I looked for the thickness of a film with (11-20) faces at which KNbS2 (P6_3/mmc) has a surface energy of 0.832 J/m², within 0.020 J/m². The runs used PBEsol in VASP 6.6.1. The calculations can only be done at 3.4, 5.1, 6.8 and 8.5 Å, so those are the values to pick from.

First I tried 6.8 Å. The result was 1.104 J/m².

That was above the target, and one run can't show the direction. A second run at 3.4 Å gave 0.818 J/m².

This lies within the tolerance of the target. The search took two runs.